# Worked example: searching crystals that contain platinum for a target minimum direct gap

Let us find, among 8 crystals that contain platinum, one whose minimum direct gap is 1.31 eV within 0.05 eV. We calculate the candidates one by one with PBEsol in VASP. Here is the formation energy of each candidate, taken from earlier calculations.

```
candidate	structure	formation energy (eV/atom)
BaSrPt2O6	P-6m2	-1.58
TiMnAlPt	F-43m	-0.73
K4PdPt	R-3m	0.18
Ti2NiPtGe2	R3m	-0.80
Ca2PtO4	Pbam	-2.11
CaPtO3	Cmcm	-1.71
Rb2Pt3S4	Fmmm	-0.74
HgPt3O6	Cmmm	-0.60
```

For crystals that contain platinum, earlier results show the formation energy and the minimum direct gap mostly moving in opposite directions, so a higher formation energy suggests a smaller minimum direct gap. That guides our choice. Our first calculation is for TiMnAlPt, and it gives a minimum direct gap of 0.24 eV. This is too low, so a crystal with a lower formation energy is chosen next: Ca2PtO4, with a formation energy of -2.11 eV/atom. It gives 1.34 eV. The result is close enough, so the search can stop here with this crystal.